We need the thickness of a film with (11-20) faces that brings the band gap of KClO3 (R3m) to 5.160 eV, within 0.009 eV. Runs are made with PBEsol in the unnamed plane-wave code. The calculations cover 8.6, 11.4, 14.3 and 17.1 Å. No other settings are available.

First run, at 8.6 Å: 5.301 eV. Run one was made at an extreme setting and came out too high. That leaves settings on one side only. 11.4 Å is next, with a result of 5.272 eV. The last step went the right way but not far enough. Next is 14.3 Å, further on. It gives 5.161 eV. The target was 5.160 eV. This result is within the tolerance, so the search stops.